The minimum direct gap across crystals that contain indium: locating a target value

The target is a minimum direct gap of 1.70 eV ± 0.06 eV. Among 14 crystals that contain indium, candidates are calculated one by one using r2SCAN (VASP 6.6.1). Structural relaxation was performed with PBE before the property calculations.

The candidates and their known mean atomic mass:

| candidate | structure | mean atomic mass (u) |
|---|---|---|
| AlIn2N3 | Cmc2_1 | 49.8 |
| AlIn3As2P2 | Amm2 | 72.9 |
| YInN2 | C2/m | 57.9 |
| ScAlIn2O6 | R3 | 39.8 |
| Sc5In2N7 | I4/mmm | 39.5 |
| In8Te6SeS | Cmm2 | 112.2 |
| ScAlGaInSe6 | Cm | 73.0 |
| GaIn2As2P | Imm2 | 80.0 |
| AlGaInP3 | Imm2 | 50.7 |
| GaInN2 | R-3m | 53.1 |
| GaIn4As3P2 | Imm2 | 81.6 |
| Y4Sc2AlInN8 | Pm | 43.7 |
| In8As3P5 | Pm | 81.1 |
| In5As3P2 | R3m | 86.1 |

The selection is guided by earlier results for crystals that contain indium: in these, the minimum direct gap mostly falls as the mean atomic mass rises.

The search starts with AlIn3As2P2: 0.85 eV. The result is too low. Next is a crystal with a lower mean atomic mass: AlGaInP3, with 50.7 u. It gives 1.78 eV. Linear estimate: mean atomic mass of about 52.6 u. Among the remaining candidates, GaInN2 (53.1 u) is nearest and yields 0.98 eV. Over three runs, the search yields no match. A mean atomic mass between 50.7 u and 53.1 u is indicated for the sought crystal by the data obtained and by the search rule. Among the untried candidates, none lies within these bounds. AlGaInP3 gives the closest result, 1.78 eV.